# Screening sheets that contain molybdenum by ionisation energy

This search asks which of 13 sheets that contain molybdenum has an ionisation energy of 5.060 eV to within 0.040 eV. Candidates are calculated one by one with PBE+D3(BJ), using GPAW.

The table below lists the mean nearest-neighbour distance of each candidate, taken from earlier calculations.

```
candidate                            form  mean nearest-neighbour distance (Å)
WMo2S6                       single layer                                2.403
WMoTe2Se2                    single layer                                2.611
Mo2TeS3                      single layer                                2.451
MoTeS                        single layer                                2.502
WMoSe4                           2 layers                                2.530
W2MoSe2S4                    single layer                                2.432
W2MoS6                       single layer                                2.406
CrMoGe2Te6                   single layer                                2.603
ZrMo2O8                          2 layers                                1.782
MoSe2       turned 180°, Se over a hollow                                2.527
MoSeS                        single layer                                2.447
WMoS4                            2 layers                                2.403
V2WMoO10                     single layer                                1.719
```

The choice is guided by a trend seen in earlier results for sheets that contain molybdenum: a larger mean nearest-neighbour distance mostly means a lower ionisation energy. Our first choice is WMoTe2Se2, with a result of 4.867 eV. The result is below the target. Next is WMoSe4, with a smaller mean nearest-neighbour distance of 2.530 Å, which gives 5.000 eV. A straight line through the last two results puts the target at a mean nearest-neighbour distance of about 2.493 Å. Of the crystals left, MoTeS comes nearest, at 2.502 Å, and gives 5.118 eV. We need a lower value, so we choose MoSe2 with its larger mean nearest-neighbour distance of 2.527 Å. It gives 5.070 eV. So this is the crystal that matches the target of 5.060 eV, and the search ends.